Picking one of the point defects in crystals that contain selenium by its change in volume per atom

The goal is a change in volume per atom of −1.59 %, within 0.09 %, among 12 point defects in crystals that contain selenium. The candidates are calculated one by one with PBE+D3(BJ) in GPAW.

From previous calculations we already know the distance to the site's neighbours of each candidate. These values are listed here.

| candidate | crystal structure | defect | mean distance to neighbours (Å) |
|---|---|---|---|
| Ga4Se3S | P3m1 | 16.7% I | 2.8931 |
| Ga3InSe4 | P3m1 | Cl-doped, cell of 32 atoms | 2.6143 |
| HfSeS | P3m1 | P-doped, cell of 27 atoms | 2.5452 |
| Ga4TeSe2S | P3m1 | Bi-doped, cell of 32 atoms | 2.7302 |
| Hf4Te3Se3S2 | P3m1 | Bi-doped, cell of 36 atoms | 2.9304 |
| V2Mo2Se3S5 | P3m1 | 11.1% As | 2.5450 |
| NbSeS | P-3m1 | Cl-doped, cell of 24 atoms | 2.5650 |
| GaTlTeSe | P-6m2 | Cd-doped, cell of 32 atoms | 2.7246 |
| Ga2TeSe | R3m | 7.69% Cl, −1% biaxial strain in the (0001) plane | 2.6030 |
| ZrTiSe2S2 | P3m1 | 25% As, −3% biaxial strain in the (0001) plane | 2.7803 |
| Ta2Mo2SeS7 | P3m1 | P-doped, cell of 36 atoms | 2.4424 |
| Al4TeSeS2 | P3m1 | Zn-doped, cell of 32 atoms | 2.4235 |

To pick candidates, we rely on what earlier results for point defects in crystals that contain selenium show: those with a larger distance to the site's neighbours mostly also have a larger change in volume per atom.

1. Starting with Bi-doped Ga4TeSe2S, the change in volume per atom is −0.21 %.
2. That is too high, so a crystal with a smaller distance to the site's neighbours is next: V2Mo2Se3S5 with 11.1% As, whose distance to the site's neighbours is 2.5450 Å. It gives −0.98 %.
3. The target lies below this value. The next crystal should have a smaller distance to the site's neighbours, and P-doped Ta2Mo2SeS7, at 2.4424 Å, is chosen. Its result is 0.02 %.
4. With P-doped Ta2Mo2SeS7 the value moved the wrong way, so factors other than the distance to the site's neighbours must play a part. The search goes on. Because the result is too high, we choose Zn-doped Al4TeSeS2 next, whose distance to the site's neighbours of 2.4235 Å is smaller. Its value is −1.65 %.

This crystal therefore fulfils the search, which ends after four runs.